We have 12 crystals that contain lead. We want one with an elastic constant C44 of 89.5 GPa, give or take 3.0 GPa. Each candidate is calculated separately with PBE in VASP. We start from what earlier calculations give us. That is the mean nearest-neighbour distance of every candidate, listed below.

```
candidate         structure  mean nearest-neighbour distance (Å)
Si2PbC3                P3m1                                1.938
Pb5Te4S              I4/mmm                                3.154
Cs2PbCl6              Fm-3m                                2.853
CaPbTe2              P4/mmm                                3.244
Cs2GePbI6            P4/mmm                                3.302
CaPbF4               P4/mmm                                2.455
PbS                wurtzite                                2.901
TaAlPb2O6            P4/mmm                                2.107
LiPbI3     cubic perovskite                                3.435
Li2InPb             Heusler                                3.020
Ti2SnPbO6               R-3                                2.009
Sr3PbF8               Pm-3m                                2.547
```

Here is a rule of thumb for crystals that contain lead. When the mean nearest-neighbour distance is larger, the elastic constant C44 is mostly lower. Earlier results support this, and we use it to choose.

The first candidate is Pb5Te4S. Its elastic constant C44 comes out at 13.1 GPa. Too low. We move to Si2PbC3, whose mean nearest-neighbour distance is smaller at 1.938 Å. That gives 88.5 GPa. This meets 89.5 GPa within the tolerance. So the search has found its crystal.